## Finding the share of S replaced by Se at which NiCuS2 (P3m1) attains a target formation energy

Calculations with the unnamed code at the r2SCAN level were used to find the share of S replaced by Se for which the formation energy of NiCuS2 (P3m1) lies within 0.0060 eV/atom of -0.1715 eV/atom. I could run the calculations only at the following settings: 0, 16.7, 50, 83.3 and 100 %.

My first calculation was made at 83.3 % and gave -0.1884 eV/atom.

As the result was below the target and its direction of change was not yet known, I tried 100 % next and obtained -0.1677 eV/atom.

This is within the tolerance, so the search ended there after two runs.